The goal is a mean nearest-neighbour distance of 2.396 Å for TiPtS4 (P2/m), within 0.001 Å. We change the pressure and calculate the mean nearest-neighbour distance with PBE+D3(BJ), using VASP 6.6.1. Pick the setting from this list: 0, 1.5, 3 and 4.5 GPa. Other values cannot be run.

We start at 0 GPa. The result is 2.406 Å.

With 3 GPa we get 2.396 Å. We chose this setting because the last value was too high and pressure usually brings the atoms closer together. This is close enough to 2.396 Å. We stop after two runs.